### Finding the pressure at which NaLiSO (P3m1) reaches a target lattice parameter c

The aim here is to find the pressure at which the lattice parameter c of NaLiSO (P3m1) equals 9.6110 Å to within 0.0500 Å. The calculations use PBE as implemented in ABINIT. Calculations are available only at 0, 5, 10 and 20 GPa.

Beginning at 10 GPa, the calculation returns 8.9460 Å. It is known that pressure usually shortens the lattice parameters. Given a result that is too low, the search continued with 5 GPa, which gave 9.1971 Å.

From a linear estimate through the last two points, the target lies at about -3.2 GPa. The next run therefore uses 0 GPa and gives 9.6362 Å. This lies within the tolerance, and the search ends after three runs.